# Matching a required density within a set of crystals of the WC type

Which of 8 crystals of the WC type has a density of 16.350 g/cm³, within 0.300 g/cm³? Candidates were calculated one at a time using vdW-DF-cx in VASP.

The candidates and their known mean atomic mass were as follows.

| candidate | mean atomic mass (u) |
|---|---|
| MoN | 54.98 |
| WN | 98.92 |
| VN | 32.47 |
| NbN | 53.46 |
| TaN | 97.48 |
| MoP | 63.46 |
| RuMo | 98.51 |
| HfN | 96.25 |

Earlier results for crystals of the WC type showed that those with a higher mean atomic mass mostly had a higher density. This trend was used to choose the next candidate.

VN was calculated first. Its density came out at 6.414 g/cm³. With the result too low, the search moved to a higher mean atomic mass: WN (98.92 u), which gave 16.197 g/cm³. The requirement was met, and no further crystals were examined.